On the pressure required for a prescribed band gap of Ga2O3 (R-3c)

At which pressure does the band gap of Ga2O3 (R-3c) come to 2.39 eV, within 0.01 eV? This is determined from revPBE calculations carried out in GPAW 26.7.0. Only the settings 0, 1.5, 3 and 6 GPa are accessible to the calculations.

A first calculation at 0 GPa gives 2.12 eV. The search began at an extreme of the available settings. The value obtained there was too low, which leaves only settings on one side. Of these, 3 GPa is taken next and gives 2.26 eV.

A straight line through the last two runs reaches the target at about 5.8 GPa. The nearest available setting, 6 GPa, gives 2.39 eV. This value meets the target of 2.39 eV within the tolerance, and no further run is needed.

For reference, the runs described above are tabulated below in the sequence in which they were carried out.

| pressure (GPa) | band gap (eV) |
|---|---|
| 0 | 2.12 |
| 3 | 2.26 |
| 6 | 2.39 |